A search was made for the biaxial strain in the (010) plane that brought the density of LuGaAsP (Pmm2) to 5.38 g/cm³, within 0.01 g/cm³, using calculations with PBE in SIESTA 5.4.2. No settings other than -1.6, -0.8, 0, +0.8 and +1.6 % could be used for the runs.

The first run, at +1.6 %, gave 5.33 g/cm³. The current value was too low, and because stretching a crystal usually lowers its density, the search turned to the side this implied. At +0.8 % the result was 5.38 g/cm³. The value was within the tolerance, so the search concluded after two runs.